The task is to set the thickness of a film with (10-10) faces so that the mean nearest-neighbour distance of AlAs (wurtzite) is 2.4353 Å, give or take 0.0010 Å. We use SevenNet-0+D3(BJ) calculations in SevenNet. Only the following settings are possible for the runs: 6.9, 10.4, 13.9 and 17.4 Å.

We begin with a run at 13.9 Å. It gives 2.4311 Å. That is too low. To find out which way to go, we make a second run at 17.4 Å. The result is 2.4354 Å. This is within the tolerance of the target, so the search ends.